Finding the pressure at which GaSb (zinc blende) reaches a target effective electron mass

Goal: find the pressure that gives GaSb (zinc blende) an effective electron mass of 0.031 mₑ, to within 0.002 mₑ. Method: MS2 in GPAW 26.7.0. Only 0, 1, 3 and 4 GPa can be used as settings.

The search begins at 0 GPa, where the value is 0.025 mₑ.

As the first run was made at an end of the range and fell short, there is just one direction left to explore. Trying 3 GPa gives 0.132 mₑ.

Between 0 GPa and 3 GPa the value passes the target. The next run, at 1 GPa, gives 0.031 mₑ.

This is within the tolerance. The search ends after three runs.